At what biaxial strain in the (001) plane does the volume per atom of Al4CoCu2Ir (P4mm) reach 12.72 Å³, within 0.02 Å³? We answer this with PBEsol calculations in VASP 6.6.1. The calculations can be done at -2.4, -1.2, 0, +1.2 and +2.4 %. No other settings are available.

Our first setting is 0 %. It gives 12.62 Å³. The last value was too low. Since stretching a crystal usually gives it more volume, the right move is toward +1.2 %. The result there is 12.71 Å³. Good, that is within the tolerance. No more runs are needed.